Out of 12 crystals of two elements, one with a minimum direct gap of 1.309 eV is wanted, within 0.200 eV. The minimum direct gap of each candidate is calculated separately, with rSCAN in VASP. All calculations used structures that had been relaxed beforehand with PBEsol. The known mean atomic mass of all candidates is listed below.

```
candidate  structure  mean atomic mass (u)
Si7Ge           Amm2                 33.65
BaSi2         P4_132                 64.50
Sb3N5           Cmcm                 54.41
AgCl        wurtzite                 71.66
SrAs           P-62m                 81.27
CaCl2           Pnnm                 36.99
TiO2        P4_2/mnm                 26.62
OsSi           P2_13                109.16
CdSe        wurtzite                 95.69
Al2O3            R3m                 20.39
Nb2O5           Pmm2                 37.97
SiGe            Pmma                 50.36
```

Since earlier results for crystals of two elements mostly pair a higher mean atomic mass with a smaller minimum direct gap, the mean atomic mass of each candidate serves as a guide to its minimum direct gap. The first candidate is OsSi, and its minimum direct gap comes out at 0.684 eV. That is too low. A candidate with a lower mean atomic mass is needed, so CdSe (95.69 u) comes next and gives 1.126 eV. The result lies within the tolerance, which makes this the crystal the search set out to find.